The search covers 13 crystals of three elements, with the aim of finding a minimum optical phonon frequency of 66.0 cm⁻¹ (tolerance 4.0 cm⁻¹). Candidates were calculated one after another with LDA in the unnamed plane-wave code.

Values of the bulk modulus from earlier calculations are collected below for all candidates.

| candidate | structure | bulk modulus (GPa) |
|---|---|---|
| Zn6WO8 | Fm-3m | 136.2 |
| NaSbO3 | cubic perovskite | 169.7 |
| LiNiCu2 | P4/mmm | 142.5 |
| NiCu2Hg | P4/mmm | 177.9 |
| Rb2PdC2 | P-3m1 | 40.6 |
| YTaC2 | R-3m | 236.3 |
| SiGeSn2 | Pmm2 | 59.1 |
| FeRuSe4 | P2/m | 151.7 |
| Ta2AsP | Imm2 | 213.0 |
| In4Sb3P | P-43m | 51.0 |
| Sc2CoSn | P4/mmm | 99.0 |
| Mn3Ge2Pb | P6/mmm | 149.6 |
| Ta2Nb4C3 | C2/m | 255.8 |

The choice of candidates relied on earlier results for crystals of three elements, in which the minimum optical phonon frequency is mostly higher where the bulk modulus is higher.

1. The calculation for YTaC2, taken first, yields 148.1 cm⁻¹.
2. The value lies above the target. Sc2CoSn, whose bulk modulus is lower at 99.0 GPa, was calculated next and gives 93.2 cm⁻¹.
3. Too high. Moving to a lower bulk modulus, the next candidate is SiGeSn2 (59.1 GPa), which yields 49.3 cm⁻¹.

The search ended without a match. From the results obtained and the selection rule, the target crystal is expected to have a bulk modulus between 59.1 GPa and 99.0 GPa, but none of the untried candidates falls in this interval. The closest value was obtained for SiGeSn2, at 49.3 cm⁻¹.